# Finding the pressure that gives MgZn4O5 (R3m) a target density

The question addressed here is what pressure gives MgZn4O5 (R3m) a density of 5.7 g/cm³, to within 0.1 g/cm³. Each step is a calculation with PBEsol, carried out in VASP. The available settings are limited to 0, 5, 10 and 20 GPa.

At 10 GPa, the starting point, the result is 5.5 g/cm³. The value so far is too low. Since pressure raises the density, the next run used 20 GPa, which gave 5.7 g/cm³. The result falls within the tolerance, which completes the search.